We seek the biaxial strain in the (100) plane that brings the volume per atom of HfTaC2 (P-4m2) to 14.820 Å³. The tolerance is 0.030 Å³. Calculations use PBEsol in VASP 6.6.1. Calculations are available only at -2, -1, 0, +1 and +2 %.

The first run, at 0 %, gives 14.592 Å³. The value so far is too low. Since stretching a crystal usually gives it more volume, the next run uses +2 %. It gives 14.919 Å³. A linear estimate from the last two runs gives about +1.4 %. We run at +1 %, the closest setting, and obtain 14.750 Å³. Between the neighbouring settings +1 % and +2 %, the result passes through the target of 14.820 Å³. Neither setting is within the tolerance. The nearest result is 14.750 Å³ at +1 %. By linear interpolation, the target would be reached at about +1.4 %.